The thickness of a film with (10-10) faces at which HgTe (wurtzite) reaches a chosen band gap

Using revPBE in VASP, we calculate the band gap of HgTe (wurtzite) at several values of the thickness of a film with (10-10) faces until it reaches 0.474 eV, within 0.040 eV. The calculations use crystal structures that had already been relaxed with another method, PBEsol. Calculations are available only at 4, 8, 12 and 16 Å, so the answer has to be chosen from among these settings.

A first calculation at 4 Å yields 1.006 eV. We started at one end of the available settings, and the value there is too high. Only the settings on the opposite side can help, so the next run uses 12 Å and yields 0.449 eV. Since this lies within the tolerance of the target value, we stop here, having made two runs in total.